We want to find the biaxial strain in the (11-20) plane at which LuNi5 (P6/mmm) has a strain normal to the plane of -1.8 %, to within 0.2 %, using PBEsol calculations in VASP. Calculations are available only at the following settings: -2.4, -1.2, +1.2 and +2.4 %.

At +1.2 %, the first run gives -0.9 %. The value so far is too high. Since a crystal that is stretched in a plane usually gets thinner across it, the next setting to try is +2.4 %, which gives -1.8 %. The result lies within the tolerance of the target value, so no further runs are needed.